Among 13 crystals of space group Pmm2, I searched for one with a Debye temperature within 7.00 K of 391.79 K, calculating the candidates one at a time with EAM in LAMMPS. I start from the volumes per atom obtained in earlier calculations, which the table below gives for each candidate.

```
candidate    volume per atom (Å³)
FeCoNiPt                     11.8
Co5Cu3                       11.4
AlCoNiPt                     13.1
Fe2NiPt                      11.7
Co6NiPt                      11.4
Ag2AuPd                      16.3
AgAuPd2                      15.8
Fe3CoNi5Pt3                  11.7
CoNiPt2                      12.8
CoNiCu2                      11.4
CoCu5AgPt                    12.6
NiCu7Ag2Pt2                  12.9
Co3Ni2Pd3                    12.7
```

For crystals of space group Pmm2, earlier results indicate that a larger volume per atom mostly goes with a smaller value of Debye temperature, and I chose the candidates with this in mind.

1. A first run for Fe2NiPt gives 275.28 K.
2. Too low, so I looked for a smaller volume per atom and took Co5Cu3 (11.4 Å³). The result is 394.43 K.

I therefore take this crystal as the answer to the search, after two runs in total.